Finding the biaxial strain in the (0001) plane that gives ScVTe2Se2 (P-6m2) a chosen mean nearest-neighbour distance

For ScVTe2Se2 (P-6m2), we look for the biaxial strain in the (0001) plane that gives a mean nearest-neighbour distance of 2.718 Å, to within 0.001 Å. Each run is a PBE+D3(BJ) calculation in VASP 6.6.1. Only the settings -1, 0, +1 and +2 % are open to calculation, and no values in between can be tried.

Starting at 0 %, we find 2.708 Å.
So far the value is too low. Physics gives a clear hint here: stretching a crystal usually moves its atoms apart. Following that hint, we move to +1 % and obtain 2.713 Å.
By a straight-line estimate from the two latest runs, we need about +2.0 %. The closest setting is +2 %, which gives 2.719 Å.
This result lies within the tolerance, which completes the search.